# Looking for a crystal with a chosen Fermi velocity among crystals that contain lead

My aim was to find a crystal among 16 crystals that contain lead with a Fermi velocity of 4.721 ×10⁵ m/s, allowing a deviation of 0.300 ×10⁵ m/s. Each candidate was calculated separately with PBE in CP2K. The table below lists the mean nearest-neighbour distance of each candidate, taken from earlier calculations.

| candidate | mean nearest-neighbour distance (Å) |
|---|---|
| ZnPb (CsCl type) | 3.19 |
| Ge3Pb (R3m) | 2.58 |
| ZnPbTe2 (R-3m) | 3.03 |
| TiPbN2 (P-6m2) | 2.25 |
| SiGe2Pb (P3m1) | 2.53 |
| Re2Pb (I4/mmm) | 2.71 |
| Al2Pb (antifluorite) | 3.00 |
| ZnPbSbP (Pmm2) | 2.57 |
| SrPbP (P-6m2) | 3.08 |
| GePbBiP (R3m) | 2.74 |
| Cd3Pb (R-3m) | 3.15 |
| HgPb (R-3m) | 3.37 |
| LiAg2Pb (Heusler) | 2.99 |
| GaIr2Pb (P-6m2) | 2.63 |
| SiSnPbC (Pmm2) | 2.22 |
| VGe2Pb (R3m) | 2.69 |

My choice was guided by a trend in earlier results for crystals that contain lead: those with a larger mean nearest-neighbour distance mostly also have a higher Fermi velocity.

The first candidate I calculated was SiGe2Pb, and its Fermi velocity came out as 4.184 ×10⁵ m/s. The value was too low. I therefore picked ZnPbSbP, with a larger mean nearest-neighbour distance of 2.57 Å, and got 4.118 ×10⁵ m/s. With ZnPbSbP, the search moved away from the target instead of closer, so the mean nearest-neighbour distance is not all that counts. I still went on with the search. Because the result was too low, I looked for a larger mean nearest-neighbour distance and chose GaIr2Pb at 2.63 Å. I got 3.523 ×10⁵ m/s. Against my expectation, GaIr2Pb moved the result away from the target. So other things besides the mean nearest-neighbour distance must play a role, and I carried on. Since the result was below the target, I moved to a larger mean nearest-neighbour distance and tried Re2Pb (2.71 Å), which gave 4.683 ×10⁵ m/s. That meets the target of 4.721 ×10⁵ m/s within the tolerance, so this is the crystal I wanted, found after four runs.